The task is to find a biaxial strain in the (001) plane for Fe2Ni3Pt3 (P4mm). At that biaxial strain in the (001) plane, the density should be 14.280 g/cm³, within 0.020 g/cm³. Calculations with PBEsol in VASP answer this. The settings at which a calculation may be performed are restricted to -2, -1, 0, +1 and +2 %.

The search begins at 0 %. There the value is 14.414 g/cm³. So far the result was too high. It is known that stretching a crystal usually lowers its density. That pointed to +2 % as the next setting. The run gave 14.225 g/cm³. A straight line through the last two runs reaches the target at about +1.4 %. The nearest available setting is +1 %. It gives 14.312 g/cm³. The available settings cannot reach 14.280 g/cm³. The target lies between the results of the neighbours +1 % and +2 %. Each result is outside the tolerance. The nearer one belongs to +1 %: 14.312 g/cm³. On a straight line, the target would be reached at about +1.4 %.